I want to know at which biaxial strain in the (100) plane the band gap of Zn2Al3InO8 (Cm) comes to 2.124 eV, within 0.006 eV. To find out, I run PBE+D3(BJ) calculations in CP2K. The crystal structures used here had already been relaxed with PBE. For this question, I am limited to -4.5, -3, -1.5 and 0 %.

I begin at 0 %, which gives 2.104 eV. At the extreme setting I started from, the result was too low. With just one direction left open, -1.5 % is next, and it gives 2.136 eV. The search ends without a match. -1.5 % and 0 % are neighbouring settings whose results bracket 2.124 eV, yet both miss the tolerance. I report -1.5 % as the closest, at 2.136 eV, and a linear interpolation puts the target near -0.9 %.